# Finding a crystal with a chosen density among crystals of space group I4/mmm

Among 10 crystals of space group I4/mmm, we look for a density of 4.3 g/cm³, within 0.3 g/cm³. The density of each candidate is calculated in turn, with PBEsol in the unnamed plane-wave code.

The table below lists the mean atomic mass of each candidate, which is already known.

| candidate | mean atomic mass (u) |
|---|---|
| Li2PdH2 | 24.46 |
| Zn3Ru | 74.30 |
| K2MnF4 | 29.88 |
| Rh | 102.91 |
| BaMn2Pb2 | 132.32 |
| Li4CuF5 | 18.63 |
| NaZn2Ge2 | 59.80 |
| InPd3 | 108.52 |
| Te5Se3 | 109.36 |
| Sr2SnO4 | 51.14 |

For crystals of space group I4/mmm, earlier results give a useful rule: the mean atomic mass and the density mostly rise together, so a higher mean atomic mass points to a higher density. We let this guide the search. For Rh, our first candidate, the calculation gives 12.4 g/cm³. To bring the result down, we pick a crystal with a lower mean atomic mass, namely Li2PdH2 at 24.46 u. The calculation gives 4.2 g/cm³. This crystal is the one we were looking for, since its result lies within the tolerance of the target.